This search asks which share of In replaced by Pb gives InO (I4/mmm) a lattice parameter c of 9.5796 Å, with a tolerance of 0.0200 Å. The answer comes from a series of calculations with r2SCAN in VASP 6.6.1. Only 0, 5.56, 10 and 25 % are available as settings for the runs, and any answer must be chosen from among them.

The first run is made at 25 % and gives a value of 9.9996 Å.

Since the first run sat at the edge of the available settings and its value was too high, all remaining candidates lie on one side. Of these, 5.56 % comes next, and it gives 9.6191 Å.

Since the direction was right but the distance too small, the next run is at 0 %, which yields 9.5135 Å.

The target 9.5796 Å lies between the results for 0 % and 5.56 %, which are neighbouring settings, yet neither result falls within the tolerance. The closer of the two is 5.56 %, with 9.6191 Å. A straight line between the two results would reach the target at about 3.5 %.

All the runs from this walk-through are gathered in the next table, listed from first to last.

| share replaced (%) | c (Å) |
|---|---|
| 25 | 9.9996 |
| 5.56 | 9.6191 |
| 0 | 9.5135 |